The question is at which biaxial strain in the (0001) plane the mean nearest-neighbour distance of WO3 (P6/mmm) reaches 1.8978 Å, within 0.0006 Å. Calculations with LDA in SIESTA answer it. No runs can be made at settings other than 0, +0.5, +1 and +1.5 %.

A first run at 0 % gives 1.8902 Å. The last result was too low. It follows from physics that stretching a crystal usually moves its atoms apart. The search accordingly proceeds to +0.5 %. The run gives 1.8931 Å.

The last two results define a straight line. It meets the target near +1.31 %. The next run is at +1.5 %, the nearest available setting, and gives 1.8993 Å. The target is enclosed by the runs at +0.5 % and +1.5 %. The next run is placed at +1 %. The result is 1.8961 Å. The settings +1 % and +1.5 % are neighbours in the range. The target of 1.8978 Å lies between their results. Neither result is within the tolerance. The closer one is +1.5 %, with 1.8993 Å. A straight line between the two results reaches the target at about +1.27 %.